At which pressure does the lattice parameter a of In2B2AsN3 (Cm) come to 11.936 Å, to within 0.007 Å? We answer this question with PET-MAD-S 1.6 calculations in UPET. The admissible settings for a run are 0, 2.5, 5, 7.5 and 10 GPa. No other values can be treated.

The calculation at 5 GPa, our starting point, gives 11.900 Å. We know from physics that pressure usually shortens the lattice parameters. With the present value too low, the appropriate next setting is 2.5 GPa, and the calculation there gives 11.934 Å. This agrees with the target within the tolerance, and the search concludes.